Among 11 crystals that contain bromine, which one has a Young's modulus of 42 GPa, to within 1 GPa? Candidates are calculated one after the other with MACE-MPA-0+D3(BJ) in MACE. Earlier calculations provide the mean nearest-neighbour distance for every candidate, as summarised in the following table.

```json
[
  {"candidate": "MgZnI2Br2 (Pmm2)", "mean nearest-neighbour distance (Å)": 2.553},
  {"candidate": "CsBaBr2Cl (P4/mmm)", "mean nearest-neighbour distance (Å)": 3.312},
  {"candidate": "CdBiBrO2 (P2_1/m)", "mean nearest-neighbour distance (Å)": 2.302},
  {"candidate": "Na5Br2Cl3 (C2/m)", "mean nearest-neighbour distance (Å)": 2.799},
  {"candidate": "ZrHfBr6Cl2 (P1)", "mean nearest-neighbour distance (Å)": 2.500},
  {"candidate": "BaBrClO6 (Cc)", "mean nearest-neighbour distance (Å)": 1.725},
  {"candidate": "CuSbPBr (P3m1)", "mean nearest-neighbour distance (Å)": 2.565},
  {"candidate": "Cd3HgBr3Cl5 (Cm)", "mean nearest-neighbour distance (Å)": 2.700},
  {"candidate": "K2PtI3Br (Amm2)", "mean nearest-neighbour distance (Å)": 2.799},
  {"candidate": "Cd2Bi2BrClO4 (Pm)", "mean nearest-neighbour distance (Å)": 2.281},
  {"candidate": "ZrHfBr4Cl4 (P2)", "mean nearest-neighbour distance (Å)": 2.470}
]
```

Previous calculations on crystals that contain bromine show a tendency for the Young's modulus to be lower when the mean nearest-neighbour distance is larger. This tendency informs the choice of the next candidate. Starting with CsBaBr2Cl, the result obtained is 18 GPa. Being below the target, this result points to a crystal with a smaller mean nearest-neighbour distance. CuSbPBr, whose mean nearest-neighbour distance is 2.565 Å, gives 42 GPa. This is the crystal that was sought, and the search concludes here.